We looked for the biaxial strain in the (0001) plane at which the volume per atom of Ti6AlSiC4 (P-6m2) comes to 12.765 Å³, allowing a tolerance of 0.030 Å³. Each run used r2SCAN+D3(BJ)-ATM in the unnamed code. Bear in mind that we can only look at 0, +1, +2 and +3 %, since those are the settings for which runs can be done here.

The first run, at 0 %, gives 12.214 Å³.

The value so far is too low. Since stretching a crystal usually gives it more volume, the next setting to try is +2 %, which gives 12.579 Å³.

A straight line through the last two runs reaches the target at about +3.0 %. The nearest available setting is +3 %, which gives 12.762 Å³.

This is within the tolerance of the target, so the search stops here after three runs.